**Finding the right biaxial strain in the (001) plane for a chosen minimum direct gap in WMoO6 (P2_1/m)**

The goal is a minimum direct gap of 1.97 eV for WMoO6 (P2_1/m), give or take 0.02 eV. The question is what biaxial strain in the (001) plane gets there. We use LDA calculations in SIESTA 5.4.2 to find out. A separate method, rev-vdW-DF2, was used earlier to relax the crystal structures. Runs were possible at a fixed set of settings only. These were 0, +0.75, +1.5 and +2.25 %.

A first calculation at 0 % gives 1.81 eV.

A value that is too low at an end of the range leaves just one direction to go. So the search moves to +0.75 %. This run gives 1.97 eV.

That is within the tolerance, and the search ends.